# Search over strain along [11-20] under uniaxial stress for a target band gap of BN (P6_3/mmc)

To find out which strain along [11-20] under uniaxial stress brought the band gap of BN (P6_3/mmc) to 3.45 eV (within 0.01 eV), I did a series of calculations in Quantum ESPRESSO 7.5 with rev-vdW-DF2. Runs were possible at -2.4, -1.2, 0, +1.2 and +2.4 % and at no other settings.

The starting point was 0 %, and the run there gave 3.50 eV. The value was above the target, but a single run gave no direction, so I tried -2.4 % as well. That gave 3.54 eV. The last two runs, joined by a straight line, pointed to about +3.0 %. The closest setting I could use was +2.4 %, and it gave 3.41 eV. From a linear estimate based on the last two runs, the target lay at about +0.9 %. I used +1.2 %, the nearest setting available, and got 3.45 eV. Since that was close enough to 3.45 eV, no further runs were needed.